Among 13 films that contain phosphorus, one with a band gap of 0.559 eV, within 0.080 eV, is sought. Candidates are calculated one at a time with PBEsol in VASP.

Earlier calculations provide the mean nearest-neighbour distance of every candidate, listed below.

```json
[
  {"candidate": "Ga5SbAs2P2(100)", "crystal structure": "I-4m2", "film": "8.0 Å", "mean nearest-neighbour distance (Å)": 2.408},
  {"candidate": "Al5As3P2(100)", "crystal structure": "I-4m2", "film": "4.0 Å", "mean nearest-neighbour distance (Å)": 2.346},
  {"candidate": "BP(10-10)", "crystal structure": "wurtzite", "film": "5.5 Å", "mean nearest-neighbour distance (Å)": 1.875},
  {"candidate": "AlP(11-20)", "crystal structure": "wurtzite", "film": "3.9 Å", "mean nearest-neighbour distance (Å)": 2.299},
  {"candidate": "NbP(110)", "crystal structure": "I4_1md", "film": "8.2 Å", "mean nearest-neighbour distance (Å)": 2.461},
  {"candidate": "TaNbAsP(100)", "crystal structure": "Imm2", "film": "8.4 Å", "mean nearest-neighbour distance (Å)": 2.481},
  {"candidate": "Al3AsP2(010)", "crystal structure": "Imm2", "film": "17.6 Å", "mean nearest-neighbour distance (Å)": 2.368},
  {"candidate": "BaNi2AsP(100)", "crystal structure": "I4mm", "film": "5.9 Å", "mean nearest-neighbour distance (Å)": 2.421},
  {"candidate": "SrPbP(001)", "crystal structure": "–", "film": "9 Å, Pb at the surface", "mean nearest-neighbour distance (Å)": 2.686},
  {"candidate": "In5SbP4(11-20)", "crystal structure": "R3m", "film": "6.4 Å", "mean nearest-neighbour distance (Å)": 2.562},
  {"candidate": "Al2PN(11-20)", "crystal structure": "R3m", "film": "10.3 Å", "mean nearest-neighbour distance (Å)": 1.988},
  {"candidate": "Ga2InP3(110)", "crystal structure": "Cmc2_1", "film": "11.6 Å", "mean nearest-neighbour distance (Å)": 2.365},
  {"candidate": "Al2In3SbP4(010)", "crystal structure": "Cm", "film": "6.2 Å", "mean nearest-neighbour distance (Å)": 2.454}
]
```

In earlier results for films that contain phosphorus, the band gap is mostly smaller where the mean nearest-neighbour distance is larger. Candidates are chosen accordingly.

The search starts with In5SbP4(11-20), whose band gap comes out as 0.458 eV.

Too low. Next is NbP(110), whose mean nearest-neighbour distance is smaller at 2.461 Å, giving 0.000 eV.

The result for NbP(110) moved away from the target, against the rule of thumb, so mean nearest-neighbour distance is not all that counts. The search goes on. Since the value is too low, the search moves to a smaller mean nearest-neighbour distance: Al5As3P2(100) (2.346 Å), giving 1.902 eV.

By a straight line through the last two results, the target lies at a mean nearest-neighbour distance of about 2.427 Å. BaNi2AsP(100) (2.421 Å) is nearest and yields 0.000 eV.

A straight line through the last two points calls for a mean nearest-neighbour distance of about 2.399 Å. Ga5SbAs2P2(100), whose mean nearest-neighbour distance is 2.408 Å, comes nearest and gives 0.540 eV.

The result is within the tolerance, and this crystal is the one sought.